Tuning the volume per atom of BP (zinc blende) by pressure

The question here concerns BP (zinc blende): for what pressure is its volume per atom equal to 11.193 Å³, within 0.040 Å³? I address it with PBEsol, as implemented in Quantum ESPRESSO. Calculations are available only at the following settings: 0, 3, 6 and 12 GPa.

A first calculation at 0 GPa yields 11.547 Å³. It is known that pressure lowers the volume per atom. With the current value too high, this points me towards 3 GPa, where the result is 11.351 Å³.

Drawing a straight line through the two most recent points, I expect the target at about 5.4 GPa. The nearest setting I can use is 6 GPa, giving 11.169 Å³. This meets the target of 11.193 Å³ within the tolerance, which concludes the search.